Search over 9 crystals of two elements for an electronic permittivity of 2.22, to within 0.10. Calculations: LDA in Quantum ESPRESSO 7.5, one crystal at a time. Geometries: taken from a prior relaxation with PBEsol.

Earlier calculations already give the band gap of every candidate. Listed below.

```
candidate	band gap (eV)
SrS (rock salt)	2.2
MgS (zinc blende)	3.2
AlN (rock salt)	4.5
BeF2 (P6_222)	7.8
SiO2 (P4_12_12)	5.4
SiO2 (P3_121)	5.6
LiF (rock salt)	9.0
CaO2 (I4/mmm)	2.8
ZrO2 (I4_1/amd)	3.9
```

For crystals of two elements, a larger band gap has mostly gone with a lower electronic permittivity in earlier results. This guides the choice here.

Run 1: CaO2, with an electronic permittivity of 3.51.

Too high, so next a crystal with a larger band gap: SiO2 (P4_12_12) (band gap 5.4 eV), which gives 2.27.

Match found: this is the crystal that was looked for. Search closed.